Biaxial strain in the (001) plane as a control on the band gap of Zn5TeSeS3 (Imm2)

The aim here is to find the biaxial strain in the (001) plane at which Zn5TeSeS3 (Imm2) attains a band gap of 1.10 eV, to within 0.01 eV. The band gap is computed with WC in SIESTA 5.4.2. Calculations are available only at the following settings: -1.5, -1, -0.5 and 0 %.

The first run, at 0 %, gives 1.24 eV.

Starting from an end setting, the search obtained a value above the target, so only settings on the opposite side remain under consideration. Of these, −1 % is taken next and gives 1.14 eV.

A linear estimate from the last two results places the target near −1.40 %. We therefore run at −1.5 %, the closest available setting, and obtain 1.10 eV.

This meets the target of 1.10 eV within the tolerance, which concludes the search after three runs.